This search covered 13 crystals of four elements and sought a volume per atom of 20.8 Å³, within 1.0 Å³. Each candidate was calculated individually with PBE using VASP 6.6.1.

The previously known mean atomic mass of the candidates is tabulated below.

```
candidate      structure  mean atomic mass (u)
BaCoCO2           P4/mmm                    48
Nd2Ti3Mn2Fe12       R-3m                    64
AlB5P5N             P31m                    21
HfTi2Pb3O9        P4/mmm                    69
Cs7RbPb2Cl12         R32                    84
Hg8Te3Se3S2           Pm                   143
ZrTaSiGe          Pmn2_1                    93
Sc2SnPbO6         Pmn2_1                    51
K2CuBiI6           Fm-3m                   111
RbKCu2O3            R-3m                    43
Li8WSnO8             P-1                    27
Cs4PbTeC             R3m                   125
Nd2Mn3Si2Ge3        Ibam                    73
```

Among crystals of four elements, a higher mean atomic mass had mostly gone with a larger volume per atom in earlier results, and this was used to select the next candidate. We began with K2CuBiI6, which gave 41.9 Å³. To lower the result, we selected Nd2Ti3Mn2Fe12, whose mean atomic mass of 64 u was lower, and obtained 14.6 Å³. A linear estimate from the last two results indicated a mean atomic mass of about 75 u. The nearest remaining candidate, Nd2Mn3Si2Ge3 (73 u), yielded 17.4 Å³. From a straight line through the two latest results, the target was expected near a mean atomic mass of 84 u. We therefore calculated Cs7RbPb2Cl12, with 84 u, and obtained 39.6 Å³. The search terminated after four runs without identifying the wanted crystal. Its mean atomic mass was constrained by the results and the guiding rule to lie between 73 u and 84 u, yet the untried candidates all lay outside this range. The result closest to it was 17.4 Å³, obtained for Nd2Mn3Si2Ge3.